## Finding the strain along [100] under uniaxial stress that gives Cd4TeSe2S (Pmm2) the wanted density

The task is to find the strain along [100] under uniaxial stress at which the density of Cd4TeSe2S (Pmm2) reaches 5.594 g/cm³, within 0.005 g/cm³. We answer this with PET-OMAD-S calculations in UPET. Runs can only be done at the following settings: -3, -1.5, 0, +1.5 and +3 %.

The first run, at 0 %, gives 5.570 g/cm³. We know that stretching a crystal usually lowers its density. With the current value too low, that points towards -3 %, and the run there gives 5.623 g/cm³. A straight line through the last two runs reaches the target at about -1.4 %. The nearest setting available is -1.5 %, which gives 5.595 g/cm³. That is close enough to 5.594 g/cm³, and the search ends after three runs.

Below is the full list of runs, kept in the order in which they were made.

```
strain (%)  density (g/cm³)
0                     5.570
-3                    5.623
-1.5                  5.595
```